Goal: find the biaxial strain in the (010) plane at which TiNiPt2Si4 (Pm) has a volume per atom of 14.89 Å³ (±0.02 Å³). All runs used PBE in CP2K. Runs are only available at -2, -1, 0, +1 and +2 %.

The first run, at 0 %, gives 14.85 Å³. Stretching a crystal usually gives it more volume. With the current value too low, that points to +2 %, and the run there gives 15.02 Å³. The target is bracketed by 0 % and +2 %. At +1 %, between them, the result is 14.95 Å³. The target of 14.89 Å³ lies between the results for 0 % and +1 %, which are adjacent settings, yet neither is within the tolerance. 0 % comes closest at 14.85 Å³. Linear interpolation puts the crossing near +0.4 %.